At which biaxial strain in the (100) plane does the strain normal to the plane of TaW3Se3S5 (Cm) reach 0.75 %, within 0.07 %? To answer this I ran calculations with rev-vdW-DF2 in VASP. The calculations can only be carried out at -2, -1, +1 and +2 %, so the answer is limited to these settings.

A first run at +2 % gave a value of −0.70 %. It is known that a crystal that is stretched in a plane usually gets thinner across it. As the value was too low, the next run used +1 %, and the result was −0.35 %. Drawing a straight line through the last two results, one arrives at about −2.1 %. The closest setting available is −2 %, and it gave 0.77 %. As this is within the tolerance, no further runs were needed. The search took three runs in total.

The runs described above are listed below in the order in which they were made.

| strain (%) | normal strain (%) |
|---|---|
| 2 | −0.70 |
| 1 | −0.35 |
| −2 | 0.77 |